The task is to find a density of 10.73 g/cm³, within 0.30 g/cm³, among 11 crystals that contain copper. Candidates are calculated one at a time using PBEsol in GPAW. The table below lists the mean atomic mass of each candidate, which is already known:

```
candidate,mean atomic mass (u)
CuMo (P4/nmm),80
CoCu2Pt (Pmmm),95
CuSe2 (Pnnm),74
Al6Cu (R-3),32
Al2Cu5Ag (R-3m),60
KNaY4Cu2S8 (Amm2),50
CuO (zinc blende),40
NaCuCl2 (Amm2),39
Al2CuPd (P-3m1),56
NiCuRu2 (P3m1),81
ZnCo3NiCu3 (P-6m2),61
```

In earlier results for crystals that contain copper, the mean atomic mass and the density mostly rose together, with a higher mean atomic mass matching a higher density. This informs which candidate comes next. The first candidate is Al2Cu5Ag, and its density comes out as 7.75 g/cm³. The value is short of the target, so we pick CuMo, whose mean atomic mass is higher at 80 u. The calculation gives 9.68 g/cm³. The straight line through the last two results reaches the target at a mean atomic mass of about 91 u. Next is CoCu2Pt, whose mean atomic mass of 95 u is nearest, and the result is 12.88 g/cm³. A linear estimate from the last two results gives a mean atomic mass of about 85 u. The closest remaining candidate is NiCuRu2, at 81 u, which yields 10.87 g/cm³. The result is close enough to 10.73 g/cm³, and this crystal completes the search.